Which of 12 films with (110) faces has an ionisation energy of 8.09 eV, within 0.10 eV? The ionisation energy is calculated with PBEsol in GPAW 26.7.0, one candidate at a time. The band gap of each candidate, known from earlier calculations, is listed below.

```
candidate         crystal structure                    film  band gap (eV)
ZnS(110)                          –  10 Å, S at the surface          2.382
MgZnHF3(110)                   Cmcm                   4.5 Å          5.923
TaBO4(110)                 I4_1/amd                   6.6 Å          3.320
CuI(110)                zinc blende                  14.7 Å          1.452
YN(110)                   rock salt                   6.9 Å          0.957
SiGe2Sn(110)                  I-42d         4.1 Å, H-capped          1.838
MgGeAs2(110)                  I-42d                   8.4 Å          0.820
Na2ZnGeO4(110)               C222_1                  10.9 Å          2.679
Ga2Cu2Te3Se(110)                  –  8 Å, Se at the surface          0.933
GaAgSe2(110)                  I-42d                   8.4 Å          1.389
NaHO(110)                    P2_1/m                   9.4 Å          2.933
RbBr(110)                 rock salt                  14.5 Å          3.792
```

For films with (110) faces, earlier results indicate that the ionisation energy is mostly higher where the band gap is larger. The choice of candidates follows this. For the first candidate, Ga2Cu2Te3Se(110), the ionisation energy comes out as 4.93 eV. The value is too low, so we turn to RbBr(110), whose band gap is larger at 3.792 eV. Its result is 5.50 eV. Being below the target, this calls for a larger band gap. MgZnHF3(110), at 5.923 eV, gives 8.03 eV. MgZnHF3(110) meets the target with 8.03 eV, after three runs.